### Searching crystals that contain cadmium for a chosen density of states near the Fermi level

Among 9 crystals that contain cadmium, we look for one with a density of states near the Fermi level of 0.38 states/eV per atom, within 0.02 states/eV per atom. The density of states near the Fermi level is calculated with PW91 using GPAW, for one candidate after another.

We start from the mean atomic mass, which is known for all candidates. It is listed here:

| candidate | mean atomic mass (u) |
|---|---|
| Zr4AlCdC2 (P-6m2) | 66.0 |
| SrCd (CsCl type) | 100.0 |
| CsCdH3 (cubic perovskite) | 49.7 |
| TaCdSe2 (P-6m2) | 112.8 |
| MgCd (WC type) | 68.4 |
| AlCd (R-3m) | 69.7 |
| ZnCd (WC type) | 88.9 |
| InCd (WC type) | 113.6 |
| ZrCd2 (cubic Laves) | 105.3 |

Earlier results for crystals that contain cadmium show that those with a higher mean atomic mass mostly have a higher density of states near the Fermi level, and this guides the choice of candidates.

First we calculate SrCd and obtain 0.75 states/eV per atom. This is too high, so a crystal with a lower mean atomic mass comes next: AlCd, with 69.7 u. It gives 0.38 states/eV per atom. This matches the target within the tolerance, so this crystal is the one we were looking for.